For Zr3Hf2S10 (single layer), we look for the biaxial strain in its plane that brings the ionisation energy to 6.52 eV, within 0.02 eV. Each setting is calculated with PBE, using GPAW. Only the following settings can be run: -2.4, -1.2, 0, +1.2 and +2.4 %.

Starting at -1.2 %, the value comes out as 6.35 eV.
The value is below the target. With a single point the direction is not yet known, so we try +1.2 % next and get 6.52 eV.
That is close enough to the target 6.52 eV, and the search ends after two runs.